At what biaxial strain in the (010) plane does the minimum direct gap of Zn2As2O7 (C2/m) come to 2.168 eV, within 0.008 eV? Calculations with PBE+D3(BJ) in SIESTA 5.4.2 provide the answer. The structures used here had previously been relaxed with PBE. I could run the calculations only at the following settings: -2.4, -1.2, 0, +1.2 and +2.4 %.

The first run, at +2.4 %, gave 1.980 eV. Since the first result, taken at the outermost setting, was too low, only one direction was left to explore. The next run used 0 % and returned 2.116 eV. According to a linear estimate, the target lies at about −0.9 %. The run at −1.2 %, as close to this as the settings allow, gave 2.146 eV. A linear estimate from the last two results puts the target near −2.1 %. I used the closest available setting, −2.4 %, which gave 2.165 eV. This falls within the tolerance, and the search was complete.